### Screening of point defects in crystals that contain arsenic for a target change in volume per atom

Among 9 point defects in crystals that contain arsenic, a crystal with a change in volume per atom of 2.71 %, within 0.20 %, is sought. Candidates are calculated one after the other with PET-OMat-S in UPET. Earlier calculations provide the distance to the site's neighbours of every candidate, as shown below.

```
candidate	crystal structure	defect	mean distance to neighbours (Å)
CuAsS	Pnma	N-doped, cell of 24 atoms	1.93
GaIn2As3	P3m1	Cd-doped, cell of 24 atoms	2.64
B2AsN	C2/m	25% O, +3% biaxial strain in the (010) plane	1.58
Hf3Ru3As2P	P-6	Pb-doped, cell of 27 atoms	2.78
NaLiSn4As4	P2/m	Ga-doped, cell of 30 atoms	2.46
GaInAsP	P3m1	25% Sn	2.74
Ga2AsP	P3m1	Cd-doped, cell of 36 atoms	2.59
Al4GaAs5	R3m	Ge-doped, cell of 30 atoms	2.45
Ga3InAs4	R3m	Be-doped, cell of 32 atoms	2.34
```

Earlier results for point defects in crystals that contain arsenic show that those with a larger distance to the site's neighbours mostly have a larger change in volume per atom. This trend is used to guide the choice of candidates.

1. A first calculation was made for Ge-doped Al4GaAs5, giving 0.41 %.
2. Since the result was too low, Pb-doped Hf3Ru3As2P was chosen next for its larger distance to the site's neighbours of 2.78 Å. A value of 2.70 % was obtained.

Since this crystal meets the target, it is taken as the result of the search, which required two runs.